The aim of this part of the work was to locate the thickness of a film with (11-20) faces for which the ionisation energy of Zn4TeSe2S (P3m1) equals 6.056 eV within a tolerance of 0.040 eV. The calculations were carried out with HSE06@PBE in GPAW. The structures entering the calculations were taken from an earlier relaxation with PBEsol. Since runs are possible only at 4, 6, 8 and 10 Å, the answer is restricted to these values.

An initial calculation at 4 Å yields 6.596 eV. With the first run at the edge of the range giving too high a value, the search could continue in one direction only, and the run at 6 Å then gave 6.239 eV. Although the change went the right way, it was too small, and the next calculation was therefore made further on, at 8 Å. It yields 6.077 eV. This is close enough to the target of 6.056 eV to fall within the tolerance, which ended the search.